## Setting the density of Ga2In2Sb3P (R3m) by strain along [11-20] under uniaxial stress

This memo tracks a search on Ga2In2Sb3P (R3m). The strain along [11-20] under uniaxial stress is varied until the density is 5.38 g/cm³ within 0.01 g/cm³. All runs use r2SCAN+D4 in the unnamed code. Runs are possible at 0, +1.5, +3 and +4.5 % only.

We begin at +4.5 % and get 5.32 g/cm³. It is known that stretching a crystal usually lowers its density. The value is too low, so +3 % is the next setting. It gives 5.35 g/cm³.

A linear estimate puts the target near +1.5 %. The run at +1.5 %, the nearest available, gives 5.38 g/cm³. Result accepted: +1.5 %, with 5.38 g/cm³. Total: three runs.